Using UPET with PET-OMat-S, we calculate the elastic constant C11 of 10 crystals of space group Pm-3m one at a time, until one reaches 196.4 GPa within 10.0 GPa.

The following table gives the volume per atom for each candidate, as obtained in earlier calculations.

```
candidate,volume per atom (Å³)
MgIr3N,13.822
Sc3MoN,17.002
MgSn3S4,23.571
CdSn3O4,15.982
Sc4CN3,11.842
Nb15In,18.544
YTi3N4,10.907
HgRu3C,13.803
V4C3N,8.951
La3AlGe,37.533
```

For crystals of space group Pm-3m, earlier results suggest a simple trend: the volume per atom and the elastic constant C11 tend to move in opposite directions, so a larger volume per atom mostly means a lower elastic constant C11. We let this trend guide the search.

We begin with Sc4CN3, which gives 324.6 GPa. Since the value is too high, the next candidate should have a larger volume per atom. We take Nb15In, with 18.544 Å³, which gives 218.5 GPa. That lies above the target, so we look for a larger volume per atom. The choice is MgSn3S4, whose volume per atom is 23.571 Å³, and the result is 136.0 GPa. So the search ends without a match. Taking the results so far together with the rule that guided the search, the crystal we want should have a volume per atom between 18.544 Å³ and 23.571 Å³, yet none of the candidates we have not tried falls in that range. The closest we came was Nb15In, at 218.5 GPa.